Using LDA in ABINIT, we search for the biaxial strain in the (0001) plane that gives Al2BP3 (P3m1) a band gap of 0.61 eV, within a tolerance of 0.02 eV. For the structures, we relied on a prior relaxation with PBEsol. Calculations can be done at -2.4, -1.6, -0.8 and 0 % and at no other settings.

At −2.4 %, the first result is 0.46 eV. We started at the edge of the range and landed too low. From here the search can only go one way, so we try −0.8 %. This gives 0.73 eV.

Drawing a straight line through the last two results, we expect the target at about −1.51 %. At −1.6 %, the nearest setting we can use, the result is 0.60 eV. This lands close enough to 0.61 eV, and we stop.